We want to find the share of Mo replaced by V at which Mo (bcc) has a bulk modulus of 237.84 GPa, allowing a tolerance of 4.00 GPa. The calculations use PET-OMAD-S in UPET. The calculations are restricted to the following settings: 0, 25, 50 and 75 %.

The initial setting is 0 %, and it gives 258.54 GPa.
The starting setting was at one end of the range, and the value it produced is too high. This leaves only settings on one side to try. We therefore continue with 50 %, which yields 215.02 GPa.
Drawing a straight line through the two most recent points gives roughly 24 % for the target. The closest setting we can use is 25 %, and it yields 240.49 GPa.
This is within the tolerance of the target, so the search ends here.